Our question is at what biaxial strain in the (100) plane the volume per atom of Cs2Ni3P2I2 (Fmm2) reaches 28.74 Å³, allowing a tolerance of 0.04 Å³. To answer it, we run calculations with PET-OMAD-S in UPET. Only -1, -0.5, 0, +0.5 and +1 % are available as settings for the runs, and any answer must be chosen from among them.

At −1 %, the starting point of the search, the result is 28.06 Å³.

With a value that is too low, we can use what physics tells us to pick the next setting. In this case stretching a crystal usually gives it more volume, which points toward −0.5 %, and that setting gives 28.23 Å³.

Using a straight line through the last two points, we estimate that the target lies at about +1.00 %. The run at +1 %, the nearest available setting, yields 28.76 Å³.

That result is close enough to the target, 28.74 Å³, and the search ends after three runs.

The table below lists every run described above, in the order in which we carried them out.

| strain (%) | volume per atom (Å³) |
|---|---|
| −1 | 28.06 |
| −0.5 | 28.23 |
| 1 | 28.76 |